Using LDA in VASP, the minimum direct gap is calculated for one candidate after another, in order to find which of 11 crystals of three elements reaches 2.0 eV within 0.1 eV. Before these calculations, the structures were relaxed with r2SCAN. The following table gives the mean atomic mass of all candidates, as known beforehand.

| candidate | mean atomic mass (u) |
|---|---|
| Si3GeO8 (P2/m) | 24 |
| GaBAs2 (Cm) | 58 |
| Al2Ga3P5 (Imm2) | 42 |
| MoTeO6 (P4/mbm) | 40 |
| Sn2SeS3 (Imm2) | 69 |
| GeC3O8 (C2) | 20 |
| Na2CO3 (C2/m) | 18 |
| Al2Ga3As5 (Imm2) | 64 |
| TlAgSe (Pnma) | 130 |
| Na2PdC2 (P-3m1) | 35 |
| Mg8Te7Se (Pmm2) | 73 |

Among crystals of three elements, the minimum direct gap has in earlier results mostly fallen as the mean atomic mass rises, and the search is guided accordingly.

1. For TlAgSe, the first candidate, the calculation gives 0.5 eV.
2. Since the value is too low, a candidate with a lower mean atomic mass is chosen, namely Mg8Te7Se (73 u). The calculation gives 2.0 eV.

As this agrees with the target value of 2.0 eV within the tolerance, this crystal is the one sought.